Which of the films that contain gallium has the wanted ionisation energy

The task is to find which of 14 films that contain gallium has an ionisation energy of 5.479 eV, within 0.050 eV. The ionisation energy is calculated for one candidate at a time with PBEsol in VASP 6.6.1. Earlier calculations have already provided the band gap of these candidates. They are listed here.

```
candidate          crystal structure    film  band gap (eV)
Al4GaAsP4(010)                    Cm   3.9 Å           2.01
AlGa3In2N6(10-10)               P31m   9.9 Å           1.21
AlGaSbAs(11-20)                 P3m1   6.2 Å           0.38
GaAlSb2(11-20)                   R3m  13.0 Å           0.52
Li2AlGaO4(010)                  C2/m   7.1 Å           2.67
GaP(10-10)                  wurtzite  13.3 Å           1.24
Ga2AsP(110)                    I-42d   9.8 Å           0.75
Ga3In2Sb5(100)                  Imm2   8.9 Å           0.61
AlGaInP3(010)                     Cm   7.9 Å           1.28
GaN(110)                 zinc blende  15.9 Å           1.56
GaBN2(11-20)                    P3m1   8.6 Å           2.13
Ga2InAs3(110)                 Cmc2_1  12.0 Å           0.93
GaIn4AsP4(010)                    Cm   8.2 Å           1.18
GaInAsN(11-20)                   R3m   7.2 Å           0.19
```

The search is guided by a trend seen in earlier results for films that contain gallium. Those with a larger band gap mostly also have a higher ionisation energy. The search begins with GaAlSb2(11-20), whose ionisation energy is 4.664 eV. The target lies above this result, so the search continues with Al4GaAsP4(010), which has a larger band gap of 2.01 eV. It yields 5.852 eV. Fitting a straight line to the last two results places the target at a band gap of about 1.54 eV. GaN(110), at 1.56 eV, is the closest of those left, and its result is 5.820 eV. The result is above the target. We move to a crystal with a smaller band gap, Ga2InAs3(110) at 0.93 eV, and obtain 4.976 eV. The linear estimate from the last two results is a band gap of about 1.31 eV. We take AlGaInP3(010), the nearest candidate left with 1.28 eV, and obtain 5.468 eV. Its result is within the tolerance, so the search stops here with this crystal as the answer.